We want the pressure at which SiGeSn2 (P3m1) has a lattice parameter a of 4.2385 Å, to within 0.0060 Å. The runs below use GFN1-xTB in tblite. For this question, the choice is limited to 0, 1.5, 3 and 4.5 GPa, since those are the only settings at which runs are possible.

Run 1 is at 0 GPa and yields 4.2856 Å. At this point the result is too high. It is known that pressure usually shortens the lattice parameters. Following that, the next run uses 3 GPa, and the value there is 4.2206 Å. From a linear estimate through the last two points, the target should be reached at roughly 2.2 GPa. Running at the nearest setting, 1.5 GPa, gives 4.2513 Å. The target of 4.2385 Å is bracketed by 1.5 GPa and 3 GPa, two neighbouring settings, and no available setting hits it within the tolerance. We report 1.5 GPa as the closest, at 4.2513 Å. Drawing a straight line between the two results gives a crossing at about 2.1 GPa.